### Which share of Se replaced by S puts the band gap of MgSe (rock salt) where we want it

The question is at which share of Se replaced by S the band gap of MgSe (rock salt) reaches 2.711 eV, within 0.040 eV. I answered it with AM05 calculations in SIESTA. The choice is limited to 0, 25, 50 and 100 %, so any answer has to be one of those.

The first run, at 25 %, gives 1.991 eV.
Too low, but a single run doesn't show the trend. A second run at 0 % gives 1.876 eV.
Since the value got further from the target, the next run goes the opposite way, to 100 %. It gives 2.687 eV.
The result is within the tolerance around the target, which ends the search after three runs.